**Which of the crystals of three elements reaches the wanted transverse speed of sound**

This section describes a search among 11 crystals of three elements for a transverse speed of sound of 2.65 km/s, within a tolerance of 0.05 km/s. Each candidate was calculated in turn with PET-OMat-S as implemented in UPET 0.3.1.

Below, the candidates are listed together with their mean nearest-neighbour distance from earlier calculations.

| candidate | structure | mean nearest-neighbour distance (Å) |
|---|---|---|
| Al4SbAs3 | Pm-3m | 2.72 |
| Ga5Sb2P3 | R3m | 2.44 |
| ZrWSi | P3m1 | 2.54 |
| MgSiO3 | R3c | 1.82 |
| TaNb4C5 | P-6m2 | 2.28 |
| Ti3CdN | Pm-3m | 2.27 |
| IrRu3Si4 | Pm | 2.44 |
| TaW5N6 | Pm | 2.20 |
| Co9Ni2Pt | P4/mmm | 2.48 |
| AlIn2P3 | P3m1 | 2.47 |
| NbV2In | Ama2 | 2.63 |

Earlier results for crystals of three elements show that those with a larger mean nearest-neighbour distance mostly have a lower transverse speed of sound. We use this to guide the choice of candidates. The first candidate is Ti3CdN, whose transverse speed of sound comes out as 3.36 km/s. Too high a value calls for a larger mean nearest-neighbour distance. The next candidate is Ga5Sb2P3, at 2.44 Å, and it gives 2.68 km/s. This crystal is the one we were looking for, and the search ends here.